Problem: find the share of Ge replaced by Si for which the longitudinal speed of sound of Ge (diamond) is 8.5 km/s, within 0.2 km/s. Method: calculations with PET-OMat-S, carried out in UPET. Runs are possible at 0, 37.5, 50, 87.5 and 100 % and at no other setting.

Starting at 37.5 %, we obtain 5.7 km/s.

Since the result is too low and one point alone does not give a direction, a second run follows at 0 %. The result is 4.7 km/s.

Since the result moved away from the target, the next setting is 50 %, in the opposite direction. It gives 6.1 km/s.

The last step went the right way but not far enough, so the next run is at 87.5 %, further on. It gives 7.8 km/s.

We are moving the right way but have not arrived yet, so we continue to 100 %. The result is 8.5 km/s.

No more runs are needed, since this result is within the tolerance of the target.